# Finding the biaxial strain in the (10-10) plane at which Ga3AlN4 (P3m1) reaches a given minimum direct gap

For Ga3AlN4 (P3m1), the biaxial strain in the (10-10) plane is sought at which the minimum direct gap comes to 3.87 eV within 0.03 eV. The runs use HSE06@PBE in GPAW 26.7.0. Before these calculations, the structures had been relaxed with PBEsol. Calculations are available only at the following settings: -2.4, -1.2, 0, +1.2 and +2.4 %.

Starting at 0 %, the value comes out as 3.66 eV. This is too low, and one run does not show which way to go. A second run at +1.2 % gives 3.43 eV.

By a linear estimate, the target lies at about -1.1 %. The next run uses the nearest available setting, -1.2 %, and gives 3.77 eV. A straight line through the last two runs reaches the target at about -1.9 %. The nearest available setting, -2.4 %, gives 3.85 eV. At -2.4 %, the result of 3.85 eV meets the target. In all, four runs were made.